Runs with PBE in VASP are used to locate the share of Sb replaced by As at which the mean nearest-neighbour distance of InAlSb2 (P-4m2) equals 2.7458 Å, within 0.0100 Å. Only the following settings are open for runs: 0, 25, 50, 75 and 100 %.

First run at 100 %: 2.5414 Å.

The starting setting was the end of the available range, and its value was too low. The search can move in one direction only. Next: 50 %, giving 2.6167 Å.

The step was in the right direction but fell short. At 0 % the result is 2.7514 Å.

The target was 2.7458 Å, and this result is within tolerance. Done.

For exactly 2.7458 Å, interpolation gives about 2.1 %.